## Search over pressure for a chosen volume per atom of GaNiCuPd (F-43m)

The question here is which pressure brings the volume per atom of GaNiCuPd (F-43m) to 12.88 Å³, within 0.04 Å³. I ran PBE in VASP to find it. The available runs cover 0, 2.5, 5 and 10 GPa and nothing in between.

I start at 10 GPa and get 12.39 Å³. With the value too low, I used what is known from physics: pressure lowers the volume per atom. That pointed me to 5 GPa, and the run gave 12.72 Å³. By a linear estimate from the last two runs, the target lies near 2.6 GPa. I run the closest available setting, 2.5 GPa, and get 12.90 Å³. That is close enough, so no further runs were needed.